Tuning the maximum atomic spin moment of HfTiMn2O6 (R3) by biaxial strain in the (0001) plane

Target: a maximum atomic spin moment of 4.094 μB for HfTiMn2O6 (R3), within 0.006 μB. I vary the biaxial strain in the (0001) plane and calculate with LDA, using VASP. The available settings are -1, -0.5, 0, +0.5 and +1 %, and nothing in between.

At 0 % the result is 4.041 μB. The result is too low. With only one point I do not know which way to move, so I run +1 %: 4.093 μB. That is within the tolerance, so I stop here.